# Biaxial strain in the (001) plane required for a target minimum direct gap of CdTe (zinc blende)

Calculations with LDA in GPAW determine the biaxial strain in the (001) plane at which the minimum direct gap of CdTe (zinc blende) comes to 0.445 eV, within 0.010 eV. Settings other than 0, +1, +2 and +3 % are not available.

The first run, at +1 %, gives 0.574 eV.
Since the result is too high and the direction is not yet known, a second run at 0 % follows, giving 0.646 eV.
By a straight line through the last two results, the target lies at about +2.8 %. Run at the nearest setting, +3 %: 0.441 eV.
This meets the target within the tolerance, and no further runs are needed.